**The lattice parameter a of Si (diamond) as a function of share of Si replaced by Al**

The task is to find the share of Si replaced by Al at which Si (diamond) has a lattice parameter a of 5.4701 Å, to within 0.0020 Å. The calculations use PET-OMAD-S in UPET. Only the settings 0, 1.85, 3.12 and 6.25 % are available for runs.

We start at 1.85 % and obtain 5.4443 Å. Since the value is too low and the direction is unknown, we try 0 %. This gives 5.4337 Å. The linear estimate from the last two runs is about 6.4 %. We use the closest setting, 6.25 %, and get 5.4708 Å. The deviation from the target of 5.4701 Å is within the tolerance, so no further runs are needed.

The table gives each of these runs in the order in which they were carried out.

```
share replaced (%)   a (Å)
1.85                5.4443
0                   5.4337
6.25                5.4708
```